The question is at which biaxial strain in the (0001) plane the strain normal to the plane of ZnSnO3 (R32) reaches -0.747 %, within 0.200 %. This can be answered with calculations using MACE-MPA-0 in MACE 0.3.16. Of all the settings one might want, only -2, -1, +1 and +2 % can actually be computed.

A first run at -1 % comes out at 0.868 %. The value so far is too high. Since a crystal that is stretched in a plane usually gets thinner across it, the next setting to try is +1 %, which gives -0.831 %. That falls within the tolerance around the target, which ends the search.